## Which biaxial strain in the (010) plane gives the band gap we want for GaAlAs2 (C222)

This search looks for the biaxial strain in the (010) plane at which the band gap of GaAlAs2 (C222) hits 0.814 eV to within 0.020 eV, using LDA as implemented in VASP. We did not relax the structures again here. They come from an earlier relaxation with PBE. The setup allows runs at -1.5, 0, +1.5 and +3 % and at nothing in between.

A first calculation at 0 % yields 0.747 eV. That is too low, and a single run does not tell us which way to go, so we make a second run at -1.5 %. It gives 0.817 eV. That is within the tolerance, so the search ends here. If we interpolate between the runs, the setting for exactly 0.814 eV comes out near -1.44 %.